Among 12 crystals of the CsCl type, one with a minimum direct gap of 6.396 eV, within 0.200 eV, is sought. Calculations with HSE06@PBE in GPAW are run one candidate at a time. The crystal structures were relaxed beforehand with another method, PBEsol. The following table lists the candidates with their mean atomic mass, known beforehand.

```
candidate  mean atomic mass (u)
TlF                       111.7
TlI                       165.6
RbCl                       60.5
NaBr                       51.4
TlCl                      119.9
KBr                        59.5
CsCl                       84.2
CsBr                      106.4
KI                         83.0
LiCl                       21.2
CsI                       129.9
RbI                       106.2
```

Among crystals of the CsCl type, a higher mean atomic mass mostly goes with a smaller minimum direct gap. This follows from earlier results and guides the search. The search begins with KBr. Its minimum direct gap is 5.544 eV. The value falls short of the target. NaBr, whose mean atomic mass is lower at 51.4 u, is calculated next. It gives 4.768 eV. Against the rule of thumb, NaBr gives a value further from the target. The mean atomic mass does not tell the whole story. We continue. Since the value is too low, we move to a lower mean atomic mass. The candidate is LiCl (21.2 u), which gives 6.344 eV. This matches the target of 6.396 eV. The search stops with this crystal.